The task here is to find the biaxial strain in the (10-10) plane at which the volume per atom of GaN (wurtzite) comes to 11.789 Å³, within 0.020 Å³. We answer it by calculation with Tersoff in LAMMPS. We are restricted to the settings 0, +1, +2 and +3 %, since these are the only ones for which calculations can be run.

The search starts at 0 %, where the calculation gives 11.379 Å³.

The value so far is too low. Since stretching a crystal usually gives it more volume, the next setting lies on the side that corrects this, and it is +1 %. It gives 11.515 Å³.

A straight line through the last two points meets the target at about +3.0 %. The nearest available setting, +3 %, yields 11.790 Å³.

This lies within the tolerance of the target, so the search ends after three runs.